This search goes through 13 crystals of three elements to find one with an effective electron mass of 0.35 mₑ, within 0.01 mₑ. Candidates are calculated one by one with PBE, using the unnamed code. The following table gives the band gap of the candidates, taken from earlier calculations.

\begin{tabular}{lr}
\hline
candidate & band gap (eV) \\
\hline
Ca2BrCl3 (P-6m2) & 4.000 \\
SrMgO2 (Pnma) & 3.521 \\
Zr2Sn3O10 (Cmmm) & 2.237 \\
SiGe5N8 (I-4) & 1.949 \\
LuB3O6 (C2) & 5.108 \\
Sc4GaN5 (C2/m) & 0.469 \\
Na3CuBr4 (P-43m) & 1.725 \\
Sn2CO6 (C222) & 1.587 \\
GeSnC2 (P6\_3mc) & 1.206 \\
Ga3InO6 (R3) & 1.876 \\
Ag3IBr2 (P-3m1) & 0.645 \\
AlGa5N6 (R3) & 2.081 \\
HgPbS2 (P-4m2) & 0.528 \\
\hline
\end{tabular}

For crystals of three elements, earlier results give a useful rule: when the band gap is larger, the effective electron mass is mostly larger too. The choice below follows this rule.

1. Starting with HgPbS2, we obtain 0.29 mₑ.
2. Too low. Following the rule of thumb, we pick GeSnC2, with a larger band gap of 1.206 eV. The result is 0.15 mₑ.
3. For GeSnC2, the value went the wrong way, contrary to the rule of thumb. This shows that the band gap is not the only factor. We continue. To raise the result, we choose a larger band gap. The candidate SrMgO2 (3.521 eV) gives 0.36 mₑ.

So the answer is SrMgO2, with 0.36 mₑ, found after three runs.